Using GFN1-xTB in tblite, we determine at which biaxial strain in the (0001) plane the density of Ge3C (P6_3mc) comes to 5.08 g/cm³, within 0.01 g/cm³. For this question, results exist at 0, +0.75, +1.5 and +2.25 % only.

At 0 %, the starting point, the result is 5.14 g/cm³.

Because stretching a crystal usually lowers its density, a result that is too high tells us which side to search on. The next run uses +1.5 % and gives 5.03 g/cm³.

From the last two runs, a linear estimate places the target at roughly +0.82 %. The next run is at +0.75 %, the closest available setting, and yields 5.08 g/cm³.

Since this lies within the tolerance, the search is finished.

The table below lists every run described above, in the order in which it was carried out.

| strain (%) | density (g/cm³) |
|---|---|
| 0 | 5.14 |
| 1.5 | 5.03 |
| 0.75 | 5.08 |